At what biaxial strain in the (001) plane does AlGa6Sb7 (Imm2) arrive at a mean nearest-neighbour distance of 2.667 Å, give or take 0.001 Å? The search below answers this with r2SCAN calculations in VASP. Because runs can only be performed at -0.5, 0, +0.5 and +1 %, the question comes down to choosing among these settings.

The search begins at 0 %, where the result is 2.657 Å. So far the result is too low. Physics offers a guide here: stretching a crystal usually moves its atoms apart. Following that hint, the next run uses +1 % and yields 2.667 Å. That is within the tolerance, so the search ends there, after two runs.